HfTiCN (P4/mmm): finding the strain along [001] under uniaxial stress that gives a target transverse strain

This study searches for the strain along [001] under uniaxial stress that brings the transverse strain of HfTiCN (P4/mmm) to −0.13 %, to within 0.03 %, using PBE calculations in CP2K 2026.2. Only the settings -1.6, -0.8, +0.8 and +1.6 % were available for the runs.

Starting from +1.6 %, the first result is −0.30 %. At this point the result is too low. It is known that a crystal that is stretched in one direction usually shrinks across it. This points the search toward +0.8 %, where the value is −0.15 %. This is within the tolerance of the target, so the search ends here.